Screening crystals that contain aluminium for a target band gap

Among 8 crystals that contain aluminium, I looked for one with a band gap of 4.88 eV within 0.10 eV, calculating the band gap with r2SCAN+rVV10 in VASP 6.6.1 for one candidate at a time.

Table 1 lists the mean nearest-neighbour distance of each candidate, taken from earlier calculations.

\begin{tabular}{lr}
\hline
candidate & mean nearest-neighbour distance (Å) \\
\hline
Al2Ge2S5 (P-3m1) & 2.5001 \\
LaYScAlO6 (R3) & 2.0185 \\
NbAlAs2Cl2 (P2/m) & 2.5315 \\
TiNbAl2 (Heusler) & 2.7647 \\
AlGaIn2As4 (P-42m) & 2.5068 \\
ScAlAs2 (P4/mmm) & 2.6775 \\
LuAlGaN3 (Imm2) & 2.0761 \\
Al2SeS (P-6m2) & 2.3770 \\
\hline
\end{tabular}

I chose candidates using a trend seen in earlier results for crystals that contain aluminium: those with a larger mean nearest-neighbour distance mostly have a smaller band gap.

1. The search opened with ScAlAs2, which yielded 0.00 eV.
2. That is too low. Moving to a smaller mean nearest-neighbour distance, I calculated LaYScAlO6, whose mean nearest-neighbour distance is 2.0185 Å, and found 4.83 eV.

This crystal is therefore the one I was looking for.